Calculations with MACE-MPA-0 in MACE show at which strain along [0001] under uniaxial stress the volume per atom of MgGa3InCdO8 (R3m) comes to 11.946 Å³, within 0.004 Å³. We can compute results at -0.5, 0, +0.5 and +1 %, and at no other setting.

We start at +0.5 %. The result is 11.977 Å³. The current result is too high. Because stretching a crystal usually gives it more volume, the search turned to -0.5 %, which gave 11.920 Å³. The last two runs suggest, on a straight line, about -0.04 %. So the next run is at 0 %, the nearest setting. It gives 11.948 Å³. This is within the tolerance, and the search ends.

The table shows the full set of runs in their original order.

```
strain (%)  volume per atom (Å³)
0.5                       11.977
-0.5                      11.920
0                         11.948
```